The search covers 9 crystals of space group P4/mmm for a maximum atomic spin moment of 2.5 μB ± 0.1 μB. Each candidate is calculated separately with RPBE in VASP. Structural relaxation was done separately, with PBEsol, before these runs.

The density of states near the Fermi level of each candidate is known from earlier calculations and is listed below.

```
candidate	DOS within 0.2 eV of the Fermi level (states/eV per atom)
La2AlRuO6	0.281
La2VAlO6	0.217
FeNi	0.600
FeNi6Pt	1.211
FeCo6Pt	1.125
La2AlFeO6	0.262
HfFe2W	0.767
CoCu3	0.709
FePd6Pt	1.123
```

Earlier results for crystals of space group P4/mmm show that those with a higher density of states near the Fermi level mostly have a larger maximum atomic spin moment. This guides the choice of the next candidate. Starting with La2AlRuO6, the calculated maximum atomic spin moment is 0.6 μB. FeCo6Pt follows, chosen for its higher density of states near the Fermi level of 1.125 states/eV per atom. Result: 2.6 μB. The target is met within the tolerance, and this crystal ends the search.